Below, 11 crystals of space group R3m are examined one at a time until one has a maximum zone-centre phonon frequency without LO shift within 20.0 cm⁻¹ of 198.5 cm⁻¹. Each maximum zone-centre phonon frequency without LO shift is calculated with PBE in the unnamed code. Earlier calculations give the volume per atom for every candidate, as shown in the following table.

```
candidate     volume per atom (Å³)
Ga2SbAs                     26.861
Zn2Hg3Te3Se2                31.357
CdHgS2                      26.444
Si2Ge5C3                    15.517
Ga2SbP                      25.294
In2PN                       21.001
MgZnSe2                     25.235
GaIn4P5                     25.342
GaSb3As4                    35.266
Hf4SeS7                     23.796
KBrO3                       18.738
```

We rely on a trend seen in earlier results for crystals of space group R3m. Those with a larger volume per atom mostly have a lower maximum zone-centre phonon frequency without LO shift.

We start with Si2Ge5C3. Its maximum zone-centre phonon frequency without LO shift is 736.5 cm⁻¹. The value is too high, which points to a larger volume per atom. The next choice, Zn2Hg3Te3Se2 at 31.357 Å³, yields 200.6 cm⁻¹. The search therefore ends with this crystal.